Among 13 crystals that contain arsenic, one with a band gap of 4.50 eV within 0.10 eV is sought. PBEsol+D3(BJ) calculations in VASP treat one candidate at a time. The crystal structures were relaxed beforehand with r2SCAN.

The candidates and their mean atomic masses, known in advance:

```
candidate     structure  mean atomic mass (u)
AlGaIn2AsP3          Cm                    62
Rb2KAsCl3F3        Fmm2                    45
Al4GaAs5             Cm                    55
AlInAs2           I-42d                    73
CaBe2As2          P-3m1                    42
AlGaIn2Sb3As         Cm                    96
Zn2SiGeAs4          I-4                    66
Rb2KAsF6          Fm-3m                    40
Ga2InAs2P          P3m1                    73
CdSnAs2           I-42d                    95
AlGaIn2AsN3          Cm                    55
Ga7As6P              R3                    69
Cu3AsSe4          I-42m                    73
```

In earlier results for crystals that contain arsenic, those whose mean atomic mass is higher mostly have a smaller band gap. The selection follows this rule, restricted to crystals that contain arsenic.

Al4GaAs5 comes first and gives 1.33 eV.

This is too low, so a crystal with a lower mean atomic mass is next: CaBe2As2, with 42 u. It gives 0.58 eV.

The result for CaBe2As2 moved away from the target, against the rule of thumb, so the mean atomic mass is not all that counts. The search continues. The next candidate, Rb2KAsF6, has a lower mean atomic mass of 40 u and gives 4.49 eV.

With this result the crystal meets the target of 4.50 eV, after three runs in all.